The pressure at which the lattice parameter c of InCo4Bi (P-6m2) reaches 5.08 Å, within 0.01 Å, was determined by calculations with PBEsol in VASP 6.6.1. The answer has to be looked for among 0, 3, 6 and 12 GPa, since runs are possible at these settings only.

A first run was made at 0 GPa and gave 5.20 Å. So far the value is too high. The next setting, 6 GPa, was picked on the side indicated by the fact that pressure usually shortens the lattice parameters, and it gave 5.13 Å. The last two runs, joined by a straight line, reach the target at about 10.3 GPa. The run at 12 GPa, the nearest available setting, gave 5.08 Å. The tolerance is met by this value, so the search was concluded.